The question is at which biaxial strain in the (0001) plane the mean nearest-neighbour distance of Ge2Sn3C (P3m1) reaches 2.3789 Å, within 0.0004 Å. We answer it with rev-vdW-DF2 calculations in VASP 6.6.1. Any run has to use one of -3.6, -2.4, -1.2 and 0 %. Settings in between are not available.

The first run, at -1.2 %, gives 2.3743 Å. The current value is too low, and stretching a crystal usually moves its atoms apart. So the next run uses 0 %. The result is 2.3789 Å. The result matches 2.3789 Å within the tolerance, which ends the search after two runs.